Tuning the mean nearest-neighbour distance of InSe (P6_3/mmc) by biaxial strain in the (0001) plane

This protocol describes a search for the biaxial strain in the (0001) plane at which the mean nearest-neighbour distance of InSe (P6_3/mmc) equals 2.6250 Å within 0.0020 Å. All runs use r2SCAN+D3(BJ) in VASP 6.6.1. In this protocol, the allowed settings are fixed to -2, -1, 0, +1 and +2 %. Intermediate settings cannot be run.

Run 1 is made at 0 %. Result: 2.6441 Å. Known from physics: stretching a crystal usually moves its atoms apart. With the current value too high, the search moves to -2 % and obtains 2.6257 Å. This lies within the tolerance around the target of 2.6250 Å, so the search ends after two runs.